At which strain along [0001] under uniaxial stress does the mean nearest-neighbour distance of MgCo6P4 (P-6m2) reach 2.247 Å, within 0.001 Å? We answer this with PET-OMAD-S calculations in UPET. The calculations can be set up for the following settings and no others: -1, 0, +1 and +2 %.

The first run, at 0 %, gives 2.252 Å. Too high, but a single point does not tell the direction. The second run, at +1 %, gives 2.248 Å. This meets the target of 2.247 Å within the tolerance, and the search stops.